The problem is to find which of 15 crystals of space group P3m1 has a band gap of 1.441 eV, within 0.100 eV. The band gap is calculated with HSE06@PBE in GPAW, for one candidate at a time. All structures entered the calculations in the form obtained from an earlier relaxation with PBE+D3(BJ).

Each candidate's mean atomic mass is known already, and the table below lists it.

| candidate | mean atomic mass (u) |
|---|---|
| Cd2BrCl3 | 68.5 |
| WMo3Se3S5 | 72.4 |
| Al5Ga3Te2Se3S3 | 58.3 |
| GaTlS2 | 84.6 |
| SnTeSeO8 | 41.2 |
| AlGaSeS | 51.9 |
| Zr2Hf2Se5S3 | 85.9 |
| Zr3SeS5 | 57.0 |
| WMoTe2S2 | 99.9 |
| W2Mo2TeS7 | 76.0 |
| SiPbN2 | 65.8 |
| GaInTe2 | 109.9 |
| ZrSnS4 | 56.4 |
| CaPb2I6 | 135.1 |
| Li4I3Cl | 55.5 |

Earlier results for crystals of space group P3m1 show that those with a higher mean atomic mass mostly have a smaller band gap. This guides the choice of the next candidate.

Starting with W2Mo2TeS7, we obtain 0.806 eV.

This is too low, so a crystal with a lower mean atomic mass is taken next: SiPbN2, with a mean atomic mass of 65.8 u. It gives 1.402 eV.

The result matches the target of 1.441 eV within the tolerance, so this is the crystal we were looking for.